Using PBE in SIESTA 5.4.2, I search for the pressure at which the density of LiLaCdP2 (Pmmm) equals 5.93 g/cm³, within 0.03 g/cm³. For this question, I am limited to 0, 2.5, 5 and 10 GPa.

I begin at 0 GPa, which gives 5.24 g/cm³.
My result is too low at this point. Since pressure raises the density, the next setting should be 5 GPa. It gives 5.61 g/cm³.
If I draw a straight line through the last two results, it meets the target near 9.3 GPa. I run the closest available setting, 10 GPa, and obtain 5.92 g/cm³.
The result is close enough to the target, so I end the search after three runs.